At which thickness of a film with (110) faces does the electron affinity of AlN (zinc blende) reach 3.04 eV, within 0.01 eV? Calculations with PBE in Quantum ESPRESSO 7.5 answer this. We can run at 6.2, 7.8, 9.3 and 10.9 Å and at no other setting.

Starting at 7.8 Å, we obtain 3.18 eV. This exceeds the target, but a single run cannot show the direction. At 6.2 Å, the second run yields 3.27 eV. Wrong direction, so we switch to 10.9 Å on the other side and obtain 3.04 eV. The target, 3.04 eV, is met within tolerance, and the search ends.

The full sequence of runs is given below.

| thickness (Å) | electron affinity (eV) |
|---|---|
| 7.8 | 3.18 |
| 6.2 | 3.27 |
| 10.9 | 3.04 |